**Progress report: thickness of a film with (001) faces and the mean nearest-neighbour distance of YSb (rock salt)**

My target is a mean nearest-neighbour distance of 3.0189 Å for YSb (rock salt), with a tolerance of 0.0005 Å. I vary the thickness of a film with (001) faces and calculate each setting with PBEsol in Quantum ESPRESSO. I have set up calculations at 9.2, 12.2, 15.3 and 18.4 Å only. Settings between these values are not possible.

My first calculation was at 15.3 Å. The result is 3.0204 Å.

The value is above the target, and with a single point I cannot tell which way to move. I tried 12.2 Å next and got 3.0191 Å. Since this is within the tolerance, no further runs were needed.